The band gap of AlGa6As4P3 (R3m) as a function of biaxial strain in the (0001) plane

The goal is a band gap of 0.9 eV for AlGa6As4P3 (R3m), with a tolerance of 0.1 eV. We vary the biaxial strain in the (0001) plane and calculate each case with RPBE in SIESTA 5.4.2. A different method, PBEsol, was used to relax the structures first. Only a fixed set of settings can be run: -1, 0, +1 and +2 %.

The search begins at 0 %, and this run gives 1.2 eV.

That is too high. One run does not show which way to go, so a second run follows at +1 %. It gives 1.1 eV.

The direction was right and the step too short. A run further on, at +2 %, gives 0.9 eV.

That is close enough to 0.9 eV, and we can stop here.